The question is at which strain along [001] under uniaxial stress the volume per atom of Si8GeC3 (Cm) reaches 15.97 Å³, within 0.01 Å³. I answered it with PET-MAD-S 1.6 calculations in UPET. Runs are limited to -1, 0, +1 and +2 %, and no other settings are available.

Starting at 0 %, the result is 15.95 Å³. The current value is too low, and stretching a crystal usually gives it more volume. That makes +2 % the sensible next step. It gave 16.07 Å³.

The results at 0 % and +2 % bracket the target. Running at +1 %, between the two, gives 16.01 Å³. The target of 15.97 Å³ falls between the results for 0 % and +1 %, two neighbouring settings, yet neither one is close enough. 0 % comes nearest at 15.95 Å³. Interpolating linearly between them puts the target at roughly +0.3 %.